# Finding the biaxial strain in the (001) plane at which Sr2CrAgO4 (P4/mmm) reaches a target maximum atomic spin moment

The question is at which biaxial strain in the (001) plane the maximum atomic spin moment of Sr2CrAgO4 (P4/mmm) reaches 3.242 μB, within 0.007 μB. This can be answered with calculations using AM05 in SIESTA. For the structures themselves, a relaxation with PBEsol was done first, and these calculations start from it. Runs can be set up at -1.2, 0, +1.2 and +2.4 %, but not at any setting other than these.

At +2.4 % the result is 3.325 μB.

At an end of the range, the first value was too high. There is nothing further out to try, so the search steps inward to 0 %, where the value is 3.240 μB.

That falls within the tolerance around the target, which ends the search.

Exactly 3.242 μB would lie at about +0.06 %, judging by interpolation between the runs.